The task is to find the strain along [001] under uniaxial stress that gives SiSe2 (Ibam) a density of 3.87 g/cm³. The result may differ from the target by 0.01 g/cm³. Each run uses PBE+D3(BJ) in GPAW. The available settings are limited to -3.6, -2.4, -1.2 and 0 %.

We begin with a run at 0 %. This gives 3.84 g/cm³. The last value was too low. It is known that stretching a crystal usually lowers its density. We therefore try −2.4 %. With this setting the result is 3.91 g/cm³. The last two runs define a straight line. That line meets the target at about −1.0 %. The next run is at the nearest available setting, −1.2 %, and gives 3.87 g/cm³. This is within the tolerance of the target. The search stops here.